For TiSi (Cmmm), which strain along [010] under uniaxial stress gives a minimum optical phonon frequency of 179.48 cm⁻¹? A result within 2.00 cm⁻¹ counts. We find out with PET-OMAD-S in UPET. Pick from -3, -1.5, 0, +1.5 and +3 %. Those are the only settings we can run.

Our first setting is +1.5 %. It gives 174.50 cm⁻¹. The result is too low. To see which way to go, we need a second run. At −1.5 % we get 203.84 cm⁻¹. One result at −1.5 % and one at +1.5 % bracket the target. So we go to 0 %, in between. It gives 183.00 cm⁻¹. So no setting hits the target. The target, 179.48 cm⁻¹, falls between the results for 0 % and +1.5 %, two neighbouring settings, but both miss by more than the tolerance. The best we have is 0 %, which gives 183.00 cm⁻¹. A straight line between the two results would reach the target near +0.6 %.

Below is a list of every run just described, kept in the order they were carried out.

```
strain (%)  min. optical phonon at Γ (cm⁻¹)
1.5                                  174.50
−1.5                                 203.84
0                                    183.00
```